## Searching crystals of space group I-42d for a wanted formation energy

In this exercise, the formation energy of 10 crystals of space group I-42d is calculated one at a time with MACE-MPA-0 in MACE 0.3.16 until one comes within 0.0400 eV/atom of -0.5933 eV/atom.

Earlier calculations give the mean nearest-neighbour distance of each candidate, listed in the table below.

| candidate | mean nearest-neighbour distance (Å) |
|---|---|
| ZnBeO2 | 1.76 |
| GaAgO2 | 2.01 |
| In2AsP | 2.61 |
| HfSi2N4 | 1.79 |
| AlCuS2 | 2.29 |
| Si2GeC | 2.05 |
| TiSi2N4 | 1.78 |
| AlAuSe2 | 2.49 |
| Lu2SnTe | 2.96 |
| AlCuSe2 | 2.43 |

Among crystals of space group I-42d, earlier results show that a larger mean nearest-neighbour distance mostly goes with a higher formation energy. We use this to choose the next candidate. The first candidate is GaAgO2, with a formation energy of -1.3086 eV/atom. Too low. A larger mean nearest-neighbour distance is needed, so AlCuSe2 (2.43 Å) is next, giving -0.6382 eV/atom. Next, a linear estimate from the last two results gives a mean nearest-neighbour distance of about 2.46 Å, so AlAuSe2 (2.49 Å) is calculated. It gives -0.4811 eV/atom. No untried candidate has a mean nearest-neighbour distance between 2.43 Å and 2.49 Å, which is where the results so far and the search rule place the wanted crystal. With that, the search is over after three runs. The nearest value came from AlCuSe2: -0.6382 eV/atom.